The question is which of 13 crystals of two elements has an elastic constant C33 of 624.9 GPa, within 10.0 GPa. The elastic constant C33 is calculated with PET-OMAD-S in UPET 0.3.1, one candidate at a time. The volume per atom of every candidate is available from previous calculations, listed below.

```json
[
  {"candidate": "CaC2", "structure": "I4/mmm", "volume per atom (Å³)": 15.416},
  {"candidate": "Pd5Mo", "structure": "P-62m", "volume per atom (Å³)": 14.510},
  {"candidate": "Ti5S4", "structure": "I4/m", "volume per atom (Å³)": 15.927},
  {"candidate": "Na3P", "structure": "P6_3/mmc", "volume per atom (Å³)": 23.180},
  {"candidate": "Sr2Hg", "structure": "I4/mmm", "volume per atom (Å³)": 37.085},
  {"candidate": "CdS", "structure": "P6_3mc", "volume per atom (Å³)": 24.748},
  {"candidate": "IrO2", "structure": "rutile", "volume per atom (Å³)": 10.524},
  {"candidate": "SiGe11", "structure": "P3m1", "volume per atom (Å³)": 22.491},
  {"candidate": "NiTe", "structure": "NiAs type", "volume per atom (Å³)": 17.905},
  {"candidate": "Si5Sn3", "structure": "P-4m2", "volume per atom (Å³)": 24.988},
  {"candidate": "Ge7Pb5", "structure": "P3", "volume per atom (Å³)": 29.996},
  {"candidate": "Si9Ge", "structure": "I-4", "volume per atom (Å³)": 20.264},
  {"candidate": "Al3Pt2", "structure": "P-3m1", "volume per atom (Å³)": 15.860}
]
```

Among crystals of two elements, a larger volume per atom has mostly gone together with a lower elastic constant C33 in earlier results, and we can use that to pick candidates. The first candidate is CaC2, and its elastic constant C33 comes out at 255.6 GPa. The result is below the target, so I moved to a crystal with a smaller volume per atom, namely IrO2 (10.524 Å³). That gives 624.1 GPa. So this crystal is the one, found after two runs.